We have 11 crystals of space group R3m that contain carbon. We want one with a maximum zone-centre phonon frequency without LO shift of 589 cm⁻¹, give or take 10 cm⁻¹. Each candidate is calculated in turn with MACE-MPA-0 in MACE. For each candidate, earlier calculations provide the mean nearest-neighbour distance. These values are collected below.

```
candidate,mean nearest-neighbour distance (Å)
TaNb3B3C,2.28
HfTiWC2,2.16
TiCrC,2.01
NbVSiC,2.23
MgPbSeC,2.36
TaNb2MoC3,2.18
TiSi4C5,1.91
ZrHf4PC4,2.34
Zr4HfCN4,2.28
ZrSi6C7,1.92
Si2C3,1.74
```

For crystals of space group R3m that contain carbon, mean nearest-neighbour distance and maximum zone-centre phonon frequency without LO shift tend to move in opposite directions. A larger mean nearest-neighbour distance mostly means a lower maximum zone-centre phonon frequency without LO shift. This trend steers the search.

First candidate: Zr4HfCN4, with a maximum zone-centre phonon frequency without LO shift of 528 cm⁻¹.

The result is too low. TaNb2MoC3 has a smaller mean nearest-neighbour distance, namely 2.18 Å. It comes out at 594 cm⁻¹.

This crystal is the one sought. The search took two runs.